We calculate the density of 12 crystals of space group P-6m2 one by one with PET-OMat-S+D3(BJ) in UPET until one lands within 0.10 g/cm³ of 5.08 g/cm³.

The table below lists the known mean atomic mass of each candidate.

```
candidate	mean atomic mass (u)
WMoSe2S2	84
GaInTe2	110
AlB3N4	14
Ga2SeS	63
Al6PN5	22
GaInS2	62
AlGa5N6	38
Y2GaInO6	46
SrScGeH	52
WMo3S8	61
GaInSe2	86
CaCdAsCl	66
```

Earlier results show a trend within crystals of space group P-6m2. A higher mean atomic mass mostly comes with a higher density, which points to the next candidate. The first calculation, for Al6PN5, returns a density of 2.19 g/cm³. To raise the value, we pick a crystal with a higher mean atomic mass, WMoSe2S2 at 84 u. It gives 7.45 g/cm³. The linear estimate from the last two results points to a mean atomic mass near 56 u. We take SrScGeH (52 u), the nearest of those left, and get 4.23 g/cm³. The straight line through the two latest results hits the target near a mean atomic mass of 60 u. WMo3S8, at 61 u, is the nearest remaining choice and returns 5.75 g/cm³. The search ends without a match. The results so far and the search rule put the wanted crystal at a mean atomic mass between 52 u and 61 u, but no untried candidate falls in that range. The closest result belongs to WMo3S8, at 5.75 g/cm³.